Calculations with GPAW, using PBEsol, are employed to determine the pressure at which the density of Li2I3 (R-3c) equals 5.809 g/cm³ to within 0.060 g/cm³. Calculations are, however, available only at 0, 2, 4 and 8 GPa, so the answer must be drawn from these settings alone.

The first run, at 0 GPa, gives 4.558 g/cm³. It is known that pressure raises the density. As the result obtained so far is too low, the search moves accordingly to 2 GPa, where the value is 4.951 g/cm³. On a linear estimate, the target should be met at approximately 6.4 GPa. The closest setting on offer is 8 GPa, and there the result is 5.768 g/cm³. This agrees with the target of 5.809 g/cm³ to within the tolerance, and the search ends after three runs.